The aim is to find the biaxial strain in the (11-20) plane at which the mean nearest-neighbour distance of SiGe2Pb (P3m1) reaches 2.4920 Å, within 0.0020 Å. Calculations with MACE-MPA-0 in MACE 0.3.16 answer this. The set of possible settings was limited to -3, -2, -1 and 0 %.

The first run, at 0 %, gives 2.5166 Å. The result so far is too high. It is known that stretching a crystal usually moves its atoms apart. The next run therefore uses -2 %. It gives 2.4917 Å.

The tolerance is met, and the search stops after two runs. By interpolation, the setting for exactly 2.4920 Å is about -1.98 %.